### Value of the biaxial strain in its plane for a chosen band gap in ZrSeS (single layer)

For ZrSeS (single layer), the biaxial strain in its plane is sought at which the band gap comes to 0.800 eV within 0.020 eV. The runs use PBEsol in GPAW 26.7.0. Calculations are available only at the following settings: 0, +1, +2 and +3 %.

The run at 0 % comes first and gives 0.556 eV. Since the first run sat at the edge of the available settings and fell short, the next run uses +1 % from the remaining side. The result is 0.684 eV. The last two runs, joined by a straight line, meet the target at about +1.9 %. The run at +2 %, the nearest available, gives 0.805 eV. With 0.805 eV at +2 %, the target of 0.800 eV is met after three runs.